Selecting one of the crystals of space group P2/m by its maximum zone-centre phonon frequency without LO shift

The question here is which of 10 crystals of space group P2/m has a maximum zone-centre phonon frequency without LO shift of 196.44 cm⁻¹, to within 20.00 cm⁻¹. I calculated the maximum zone-centre phonon frequency without LO shift of the candidates one after another with MACE-MPA-0, using MACE 0.3.16. The following table gives the previously calculated mean nearest-neighbour distance for each candidate.

| candidate | mean nearest-neighbour distance (Å) |
|---|---|
| CoCu2AuSn4 | 2.6457 |
| MgZn4CdO6 | 2.1642 |
| ZrHfNb2Se8 | 2.7511 |
| Al8CoNi4Ag | 2.4354 |
| FeNiPdPt | 2.6616 |
| TaNbMo2 | 2.7594 |
| SrLi8MgB4O12 | 1.6384 |
| LiLaZrTiO6 | 2.0972 |
| KLaZrTiO6 | 2.1307 |
| NaFe2S4 | 2.3519 |

Among crystals of space group P2/m, a larger mean nearest-neighbour distance has in earlier calculations mostly gone together with a lower maximum zone-centre phonon frequency without LO shift, and I relied on this to choose the next candidate. The search opened with MgZn4CdO6, which yielded 528.63 cm⁻¹. Since the result is above the target, the next candidate was Al8CoNi4Ag, with a larger mean nearest-neighbour distance of 2.4354 Å. This gave 360.08 cm⁻¹. A straight line through the last two results puts the target at a mean nearest-neighbour distance of about 2.6987 Å. Of the remaining candidates, FeNiPdPt comes closest, at 2.6616 Å, and it gave 242.69 cm⁻¹. Drawing a straight line through the two most recent points, I expect the target at a mean nearest-neighbour distance of roughly 2.7507 Å. I therefore calculated ZrHfNb2Se8, whose mean nearest-neighbour distance of 2.7511 Å is the closest left, and obtained 204.21 cm⁻¹. This agrees with 196.44 cm⁻¹ within the tolerance, so no further candidates needed to be examined.